The aim is to find the share of In replaced by Ga at which InSe (I4/mcm) has a volume per atom of 26.030 Å³ within 0.200 Å³, using PBEsol calculations in the unnamed code. Runs are available only at 0, 25, 50, 87.5 and 100 %.

Run 1 at 87.5 %: 22.748 Å³. The value falls short of the target. With a single point the direction is unknown, so the next run is at 100 %, giving 22.231 Å³. A straight line through the last two runs reaches the target at about 8 %. The nearest available setting, 0 %, gives 26.423 Å³. Since the runs at 0 % and 87.5 % bracket the target, 50 % is tried next and gives 24.480 Å³. The target falls between 0 % and 50 %. A run at 25 % gives 25.316 Å³. No setting meets the target. The neighbours 0 % and 25 % bracket 26.030 Å³ without either falling within the tolerance. 0 % comes closest, at 26.423 Å³, and linear interpolation places the target near 9 %.